## Search over biaxial strain in the (0001) plane for a chosen density of Zr2Al4C5 (R-3m)

I want the biaxial strain in the (0001) plane at which Zr2Al4C5 (R-3m) has a density of 4.30 g/cm³, to within 0.01 g/cm³. The runs are PET-MAD-S 1.6 calculations in UPET. The settings available to me are -1.5, -0.75, 0, +0.75 and +1.5 %, and no others.

Run 1, at 0 %, gives 4.39 g/cm³. The last result is too high, and stretching a crystal usually lowers its density. I therefore chose +1.5 % as the next setting. Result: 4.28 g/cm³. The target lies between the results at 0 % and +1.5 %, so I run +0.75 % next, between the two. Result: 4.33 g/cm³. Neither +0.75 % nor +1.5 % gets within the tolerance of the target, although 4.30 g/cm³ lies between their results and no setting lies between them. I record +1.5 % as closest, at 4.28 g/cm³. By linear interpolation, 4.30 g/cm³ would be reached at about +1.20 %.